This search asks which of 15 crystals that contain lead reaches a longitudinal speed of sound of 6.27 km/s, within 0.10 km/s. We use r2SCAN in VASP and calculate one candidate at a time. We begin with what earlier calculations tell us: the mean nearest-neighbour distance of every candidate, shown in the table below.

```
candidate          structure  mean nearest-neighbour distance (Å)
Si3Pb                  P-4m2                               2.4638
Pb6SeS5                P-3m1                               2.9976
SrPb2              CdI2 type                               3.1885
LaAlPbO4                I4mm                               2.1006
TaAlPb2O6             P4/mmm                               2.0865
SrPbO3      cubic perovskite                               2.2943
Rh3Pb2Te2               R-3m                               2.6984
PbGeO3      cubic perovskite                               2.0758
CaPbF4                P4/mmm                               2.4231
MgHgPb2As4               I-4                               2.6512
Pb3SeS2                P-3m1                               3.0084
BaNb2PbO6              Fm-3m                               2.2085
PbTiO3      cubic perovskite                               2.1269
CaGe2PbO6              Fm-3m                               2.0550
KPbCl3      cubic perovskite                               3.0570
```

Earlier results for crystals that contain lead show that those with a larger mean nearest-neighbour distance mostly have a lower longitudinal speed of sound. We used this to guide our choice of candidates.

Our first choice is MgHgPb2As4, with a calculated longitudinal speed of sound of 3.38 km/s.

This is too low, so we next take a crystal with a smaller mean nearest-neighbour distance: PbGeO3, whose mean nearest-neighbour distance is 2.0758 Å. It gives 6.26 km/s.

That matches the target of 6.27 km/s, and so this crystal is the one sought. The search took two runs in total.